Here the pressure is varied until the density of MgZrF6 (Fm-3m) lies within 0.030 g/cm³ of 3.091 g/cm³. Every run uses SevenNet-0+D3(BJ) and the program SevenNet. It should be borne in mind that the computations are limited to 0, 5, 10 and 20 GPa.

A first calculation at 0 GPa yields 2.920 g/cm³. Our value is too low at this stage. Since pressure raises the density, the next setting to try is 10 GPa, and it gives 3.206 g/cm³. Drawing a straight line through the two most recent results, we expect the target near 6.0 GPa. We therefore run at 5 GPa, the closest setting to hand, and obtain 3.077 g/cm³. This lies within the tolerance, so we are finished after three runs.

For reference, the following table gathers every run made in this exercise, in the order performed.

| pressure (GPa) | density (g/cm³) |
|---|---|
| 0 | 2.920 |
| 10 | 3.206 |
| 5 | 3.077 |